The mean nearest-neighbour distance of Sr2HfRuO6 (P4/mbm) is to be brought to 2.111 Å, within 0.002 Å, by adjusting the biaxial strain in the (001) plane. All runs use LDA in VASP. Only the settings -2, -1, 0, +1 and +2 % are accessible to the calculations.

A first calculation is made at 0 %, with the result 2.095 Å. At this stage the result is too low. It is known that stretching a crystal usually moves its atoms apart. The search therefore moves to +1 %, where the value is 2.104 Å.

On a linear estimate from the last two runs, about +1.8 % is required. The run at +2 %, closest to this, gives 2.110 Å. The target is thereby reached within the tolerance, which ends the search after a total of three runs.